### CdPbSeS (R3m): adjusting the biaxial strain in the (10-10) plane to reach a given strain normal to the plane

Using UPET and PET-OMAD-S, we look for the biaxial strain in the (10-10) plane at which the calculated strain normal to the plane of CdPbSeS (R3m) equals −1.016 %, allowing a deviation of 0.200 %. The set of possible settings is fixed: runs can be made at -2, -1, +1 and +2 %, but not at any other value.

As a starting point we take +2 %, and the result is −2.087 %.
Since the value is too low and a crystal that is stretched in a plane usually gets thinner across it, there is no need to test settings on the other side. The next run, at −1 %, produces 1.018 %.
The linear estimate based on the last two runs is about +1.0 %. Since +1 % is the nearest setting we have, we run there and find −1.052 %.
This meets the target of −1.016 % within the tolerance, and the search is complete.